# Finding a target work function within films that contain phosphorus

The search covers 10 films that contain phosphorus. Goal: a work function of 4.48 eV, within 0.04 eV. Each candidate is run separately with PBEsol in the unnamed code.

For each candidate, earlier calculations have already given the mean nearest-neighbour distance:

| candidate | crystal structure | film | mean nearest-neighbour distance (Å) |
|---|---|---|---|
| MgCu4P2(001) | – | 9 Å, Mg at the surface | 2.31 |
| Ni2AsP(010) | C2/m | 5.2 Å | 2.22 |
| RuP4(001) | P-1 | 4.7 Å | 2.22 |
| SrPdP(11-20) | P6_3/mmc | 8.2 Å | 2.57 |
| NbP(110) | I4_1md | 8.2 Å | 2.46 |
| Nb4As3P(010) | Cm | 6.8 Å | 2.53 |
| Nb2As3P(010) | Cm | 6.7 Å | 2.51 |
| Th2Sb3P(100) | – | 9 Å, P at the surface | 2.91 |
| FeP(100) | Pnma | 7.6 Å | 2.20 |
| Mn4P3Te(100) | – | 10 Å, Te at the surface | 2.31 |

For films that contain phosphorus, a larger mean nearest-neighbour distance has mostly come with a smaller work function in earlier results, and the choice uses this. The first candidate is Nb4As3P(010). Its work function comes out as 4.10 eV. To bring the value up, the next candidate has a smaller mean nearest-neighbour distance: Mn4P3Te(100) (2.31 Å). It returns 4.50 eV. The search ends here, after two runs. This crystal is the one sought.